**Finding the share of Ga replaced by Al that gives GaSb (zinc blende) a chosen band gap**

For GaSb (zinc blende), the question is which share of Ga replaced by Al gives a band gap of 0.45 eV, with a tolerance of 0.01 eV. The runs use PBEsol in GPAW 26.7.0. Calculations are available only at 25, 50, 75 and 100 %.

Starting at 25 %, the result is 0.32 eV. The search began at the end of the range of settings, where the result came out too low. This leaves settings on one side only. With 75 % the calculation gives 0.45 eV. The target is reached within the tolerance, and the search finishes here.